This entry records a search among 10 crystals of three elements for one with a transverse speed of sound of 3.143 km/s, to within 0.060 km/s. Candidates are calculated one after another using PBEsol in VASP.

For all candidates, the mean atomic mass is available in advance. The values are as follows.

| candidate | mean atomic mass (u) |
|---|---|
| NbMnO4 (I-4m2) | 35 |
| AuPd2Sn (P4/mmm) | 132 |
| NaAgBr2 (R-3m) | 73 |
| K3TaO8 (I-42m) | 36 |
| CaRh2Ge2 (I4/mmm) | 78 |
| VFeBi (half-Heusler) | 105 |
| SiSn6O8 (F-43m) | 58 |
| CaAuAs (P6_3mc) | 104 |
| GaAl3As4 (I-42m) | 56 |
| AlInO3 (R32) | 38 |

Previous results for crystals of three elements point to an opposing tendency, namely that a higher mean atomic mass mostly accompanies a lower transverse speed of sound. This informs the choice. The first calculation, for NaAgBr2, yielded 1.485 km/s. As the value is too low, the search moved to a lower mean atomic mass, choosing NbMnO4 (35 u). The calculation gave 3.225 km/s. Too high. Following the rule of thumb, AlInO3 was chosen next for its higher mean atomic mass of 38 u, and it gave 3.892 km/s. Against expectation, AlInO3 gave a result further from the target. The mean atomic mass does not account for everything, and the search goes on. As the value is too high, the search moved to a higher mean atomic mass, choosing SiSn6O8 (58 u). The calculation gave 2.007 km/s. Too low. Following the rule of thumb, GaAl3As4 was chosen next for its lower mean atomic mass of 56 u, and it gave 3.137 km/s. This identifies the crystal in question, and no further candidates were examined.